Finding the strain along [010] under uniaxial stress at which the volume per atom of TaNbMo2S8 (Pm) is 18.96 Å³, within 0.03 Å³, took several rVV10 calculations in the unnamed code, which I describe below. Runs are possible only at -3.6, -2.4, -1.2 and 0 %, so that is the set of settings to choose from.

I started at 0 % and got 19.15 Å³. Since the value was too high and stretching a crystal usually gives it more volume, the sensible next step was -1.2 %. It gave 19.01 Å³. Since the last step helped but did not go far enough, I pushed on to -2.4 %, where the result was 18.87 Å³. No setting reached the target in the end. -2.4 % and -1.2 % are neighbours among the available settings, and 18.96 Å³ lies between their results, yet neither result falls within the tolerance. The closer of the two is -1.2 %, with 19.01 Å³, and a straight line between them reaches the target at about -1.6 %.